## The maximum gap near the Fermi level across point defects in crystals that contain aluminium and the search for a target value

Goal: a maximum gap near the Fermi level of 0.66 eV, within 0.04 eV, among 10 point defects in crystals that contain aluminium. Method: r2SCAN in VASP 6.6.1, applied to one candidate after another.

The following table lists the distance to the site's neighbours of the candidates. All values come from earlier calculations.

```
candidate	crystal structure	defect	mean distance to neighbours (Å)
AlGeP	P3m1	Sn-doped, cell of 24 atoms	2.56
Al3Ga2As5	R3m	Zn-doped, cell of 30 atoms	2.45
Al2BP3	P3m1	Si-doped, cell of 24 atoms	2.24
Al2Ga3InP6	Pmm2	8.33% S	2.44
Al2GaIn2Sb5	Imm2	Cd-doped, cell of 30 atoms	2.79
AlGaSbAs	Pmm2	Cd-doped, cell of 32 atoms	2.69
Al2Ga2As3P	P-4m2	N-doped, cell of 32 atoms	2.02
Al4InSb5	R3m	Sn-doped, cell of 30 atoms	2.68
Al2GaIn3N6	P3m1	Sc-doped, cell of 36 atoms	2.07
AlIn2SbAs2	Imm2	25% Te	2.86
```

Among point defects in crystals that contain aluminium, a larger distance to the site's neighbours mostly goes with a smaller maximum gap near the Fermi level. Earlier results show this. It guides which candidate to try next. The search begins with Zn-doped Al3Ga2As5, which gives 1.31 eV. We are above the target. We pick a crystal with a larger distance to the site's neighbours. That is AlIn2SbAs2 with 25% Te, with 2.86 Å, and it gives 0.31 eV. Linear estimate from the last two results: distance to the site's neighbours about 2.72 Å. Closest remaining candidate Cd-doped AlGaSbAs (2.69 Å) gives 0.43 eV. The result is too low. Sn-doped AlGeP has a smaller distance to the site's neighbours, namely 2.56 Å. It comes out at 0.68 eV. That crystal meets the target of 0.66 eV. The search ends after four runs.